The question is at which pressure the lattice parameter b of GaB2SbN2 (Cm) reaches 6.57 Å, within 0.08 Å. Calculations with rVV10 in the unnamed plane-wave code answer it. Calculations can be performed at 0, 2, 4 and 8 GPa and at no other setting.

The first run is made at 0 GPa. It gives 7.59 Å. Status: the value is too high. Known relation: pressure usually shortens the lattice parameters. Next setting: 4 GPa. Result: 6.62 Å. The tolerance is met. The search concludes with two runs in total.